This search concerns FeRu2Sn (Heusler) and its mean nearest-neighbour distance. The target is 2.6468 Å, with a tolerance of 0.0020 Å. The setting to vary is the biaxial strain in the (001) plane, and the runs use PBEsol in VASP. Runs can be carried out at -2.4, -1.2, 0, +1.2 and +2.4 % and at no other settings.

We begin with a run at 0 %. This gives 2.6623 Å.

At this point the value is too high. The relevant fact is that stretching a crystal usually moves its atoms apart. This points to -2.4 % as the next setting. The run gives 2.6470 Å. This value is close enough to 2.6468 Å. The search ends after two runs.